## Dependence of the density of SrZnOsO4 (I4mm) on pressure

At which pressure does the density of SrZnOsO4 (I4mm) reach 7.61 g/cm³, within 0.01 g/cm³? PBEsol calculations in VASP are used to find out. Runs are available only at 0, 1.5, 3 and 6 GPa.

At 0 GPa, the starting point, the result is 7.47 g/cm³. The current value is too low, and pressure raises the density. This points to 1.5 GPa as the next setting. It gives 7.54 g/cm³.

From the last two runs, a straight line places the target at roughly 3.0 GPa, so the nearest available setting, 3 GPa, is run next and gives 7.61 g/cm³. The result matches the target of 7.61 g/cm³ within the tolerance, so the search stops after three runs.